## Determination of the biaxial strain in the (001) plane at which ScTiCu2 (P4/mmm) attains a specified density

The question considered is which biaxial strain in the (001) plane brings the density of ScTiCu2 (P4/mmm) to 6.01 g/cm³, with a tolerance of 0.01 g/cm³. It is answered by PBEsol calculations in VASP 6.6.1. The search is restricted to the computed settings, namely -3.6, -2.4, -1.2 and 0 %.

The search begins at 0 %, where the result is 5.97 g/cm³.

As stretching a crystal usually lowers its density, and the value obtained so far was too low, the search continued with −1.2 %. The result was 6.03 g/cm³. The closest result, 6.03 g/cm³, was obtained with −1.2 %, but it is not within the tolerance. Neither is the result of the neighbouring setting. The two settings, −1.2 % and 0 %, give values on either side of 6.01 g/cm³, and a linear estimate places the target at approximately −0.8 %.